What share of Bi replaced by Sb brings the lattice parameter a of InBi (P4/nmm) to 4.8272 Å, within 0.0030 Å? This was settled by calculations with PBEsol, using the unnamed plane-wave code. The settings at which runs are possible are limited to 0, 25, 50, 75 and 100 %.

A value of 4.8809 Å was obtained from the first run, at 0 %. Since the first run already used an extreme setting and its value came out too high, the search could only continue in one direction. The next run was made at 50 %, which gave 4.8447 Å. The last two runs, joined by a straight line, reach the target at about 74 %. The run at 75 %, the nearest available setting, gave 4.8285 Å. The target of 4.8272 Å is met within the tolerance, so no further runs were needed.